Among 15 single layers, one with an electron affinity of 3.4 eV ± 0.1 eV is sought. Each candidate is calculated in turn, using HSEsol in VASP. The calculations use structures relaxed earlier with r2SCAN+D3(BJ). Earlier calculations give the following values of band gap for the candidates.

| candidate | band gap (eV) |
|---|---|
| As | 2.29 |
| Sb2Te3 | 1.02 |
| HfSnS4 | 1.11 |
| PbI2 | 3.22 |
| Sb2S3 | 1.16 |
| V2O5 | 3.66 |
| Hf2TiSe3S3 | 0.97 |
| CdBr2 | 4.47 |
| Bi2Te2Se | 1.31 |
| Bi2Te2S | 1.39 |
| BiSbTe2Se | 1.09 |
| In2TeSe | 2.09 |
| ScHO2 | 5.34 |
| BiSb5Te9 | 1.01 |
| InSbS | 2.44 |

The choice relies on earlier results for single layers: where the band gap is larger, the electron affinity is mostly smaller.

Candidate 1, Bi2Te2S: electron affinity 4.5 eV.

A candidate with a larger band gap should bring the value down. The next one is InSbS, whose band gap is 2.44 eV, and it gives 3.4 eV.

This crystal is the one sought. Search complete.